We want to find the biaxial strain in the (111) plane at which CdS (zinc blende) has an in-plane stress of −2.26 GPa, to within 0.30 GPa. The calculations use PBE in CP2K 2026.2. Calculations can be done at -3, -1.5, +1.5 and +3 % and at no other settings.

Starting at −3 %, we obtain −2.91 GPa. We are too low at the moment. Recall that more stretching needs more tensile stress. Following that, we try +1.5 % next, which gives 1.37 GPa. The runs at −3 % and +1.5 % fall on either side of the target. A run at −1.5 %, in between, gives −1.43 GPa. The target of −2.26 GPa lies between the results for −3 % and −1.5 %, but neither is within the tolerance. The closest is −3 %, with −2.91 GPa. A straight line between the two results would reach the target at about −2.3 %.

All runs so far, listed in the order they were done:

| strain (%) | in-plane stress (GPa) |
|---|---|
| −3 | −2.91 |
| 1.5 | 1.37 |
| −1.5 | −1.43 |